Exercise: finding a wanted Young's modulus among crystals that contain nickel

There are 16 candidates, all of them crystals that contain nickel. We want one with a Young's modulus of 66.9 GPa, accurate to 6.0 GPa. The calculations use PET-OMat-S, run in UPET. For each candidate, the volume per atom is known from earlier work. We list them here.

<table>
<tr><th>candidate</th><th>volume per atom (Å³)</th></tr>
<tr><td>NiPd2RuSi4 (Pm)</td><td>13.9</td></tr>
<tr><td>Co2Ni2Si7Ge (Fmm2)</td><td>13.3</td></tr>
<tr><td>NiPd2PtSiGe3 (Pm)</td><td>15.6</td></tr>
<tr><td>NiCu2Sn (Amm2)</td><td>13.8</td></tr>
<tr><td>Al4Ni3Ag (Cmmm)</td><td>13.1</td></tr>
<tr><td>Fe3CoNiPt (P4mm)</td><td>12.3</td></tr>
<tr><td>Co3NiPdPt (Pmm2)</td><td>12.6</td></tr>
<tr><td>NiPdSi2 (P4mm)</td><td>13.0</td></tr>
<tr><td>Al3NiCuRh (Amm2)</td><td>13.0</td></tr>
<tr><td>TiNi9Mo2 (R3m)</td><td>11.8</td></tr>
<tr><td>Fe2CoNiB2 (Cm)</td><td>8.9</td></tr>
<tr><td>Fe2CoNi8Pt (Amm2)</td><td>11.4</td></tr>
<tr><td>NiPdGe2 (Pmm2)</td><td>14.7</td></tr>
<tr><td>NiWP2 (P-3m1)</td><td>13.7</td></tr>
<tr><td>In4NiAu (P4/mmm)</td><td>22.3</td></tr>
<tr><td>Fe4CoNi (Pm)</td><td>11.4</td></tr>
</table>

Earlier results give us a guide for crystals that contain nickel. In them, the volume per atom and the Young's modulus mostly move in opposite directions. So a larger volume per atom points to a lower Young's modulus.

The first candidate is Co3NiPdPt. Its Young's modulus comes out as 223.5 GPa.

This is too high. So we choose a crystal with a larger volume per atom: NiPd2PtSiGe3, with 15.6 Å³. It gives 126.2 GPa.

The result exceeds the target. The next candidate should have a larger volume per atom. We take In4NiAu, whose volume per atom is 22.3 Å³, and obtain 70.0 GPa.

That is close enough to 66.9 GPa. This crystal is our answer.